Goal: a maximum zone-centre phonon frequency without LO shift of 1077 cm⁻¹, to within 30 cm⁻¹. The candidates are 10 crystals of three elements. PBEsol calculations in VASP are run for one at a time. Each candidate has a known mean nearest-neighbour distance. These values come from earlier calculations and are listed below.

| candidate | structure | mean nearest-neighbour distance (Å) |
|---|---|---|
| TaNbN | P3m1 | 2.1525 |
| LiCoSe2 | R-3m | 2.4645 |
| CaGeN2 | R-3m | 1.8786 |
| CuAgCl2 | P4/mmm | 2.6294 |
| Hg4TeS3 | P-4m2 | 2.5939 |
| TiVN2 | Pmm2 | 2.0661 |
| SiGeO4 | C222_1 | 1.6490 |
| NaAlS2 | I4_1/amd | 2.3689 |
| HfRhAs | half-Heusler | 2.6004 |
| Sc3GaN4 | P4/mmm | 2.1699 |

The choice is guided by earlier results. In crystals of three elements, a larger mean nearest-neighbour distance mostly comes with a lower maximum zone-centre phonon frequency without LO shift.

First up: TiVN2, with a maximum zone-centre phonon frequency without LO shift of 614 cm⁻¹. This falls short. A smaller mean nearest-neighbour distance should help, so SiGeO4 is tried. Its mean nearest-neighbour distance is 1.6490 Å, its result 1095 cm⁻¹. It meets the tolerance. This crystal is the answer, found after two runs.